Calculations with PBEsol in the unnamed code are used to find at which biaxial strain in the (001) plane the in-plane stress of Ta3V (P2/m) equals 2.2 GPa, within 0.4 GPa. Calculations are available only at -1.6, -0.8, +0.8 and +1.6 %.

At -1.6 %, the first calculation gives -4.4 GPa. So far the value is too low. It is known that more stretching needs more tensile stress, and this points to -0.8 % as the next setting. The calculation there gives -2.1 GPa. A linear estimate from the two latest runs gives about +0.70 %. Running at +0.8 %, the closest available setting, yields 2.0 GPa. The result is within the tolerance, and with that the search is complete after three runs.